### The band gap of crystals that contain zinc: a targeted search

The question is which of 13 crystals that contain zinc has a band gap of 0.441 eV, within 0.060 eV. We calculate the band gap for one candidate at a time, with PBE in Quantum ESPRESSO. The calculations used structures that had first been relaxed with PBEsol.

The following table gives the known mean atomic mass of the candidates.

```
candidate   structure  mean atomic mass (u)
ZnCdSnO4         Imma                  51.5
Zn2SnO4        spinel                  44.8
ZnCd2HgTe4        I-4                 125.1
Zn3GaNi3Sb       Amm2                  70.5
ZnNiAuPd        F-43m                 106.9
ZnCd2SeS2        Imm2                  72.2
KZnAs        P6_3/mmc                  59.8
Zn2SbI          P-6m2                  94.9
ZnGeO2         P4/nmm                  42.5
Mg2ZnCdO4        Amm2                  36.3
Zn6CdHgS8        P3m1                  60.1
MgZnSiSnO6         R3                  33.2
ZnNiAuRh        F-43m                 106.0
```

The choice is guided by earlier results for crystals that contain zinc. In those, crystals with a higher mean atomic mass mostly show a smaller band gap.

We start with ZnCdSnO4 and obtain a band gap of 0.544 eV.

The result is above the target. We therefore choose a candidate with a higher mean atomic mass, namely KZnAs (59.8 u), and obtain 0.456 eV.

This crystal is therefore the one we were looking for, and the search ends after two runs.